## Finding the biaxial strain in the (001) plane that gives VPd3 (I4/mmm) a chosen maximum atomic spin moment

At which biaxial strain in the (001) plane does the maximum atomic spin moment of VPd3 (I4/mmm) reach 0.88 μB, to within 0.01 μB? Calculations with revPBE in SIESTA are used to find out. The crystal structures had been relaxed beforehand with another method, PBEsol. The choice of settings is limited to -2.4, -1.2, 0, +1.2 and +2.4 %, and no further values can be calculated.

The first run, at 0 %, gives 0.79 μB. That is too low, and one run does not show which way to go, so a second run is made at +1.2 %. It gives 0.88 μB. That is close enough to the target to count, and the search ends here.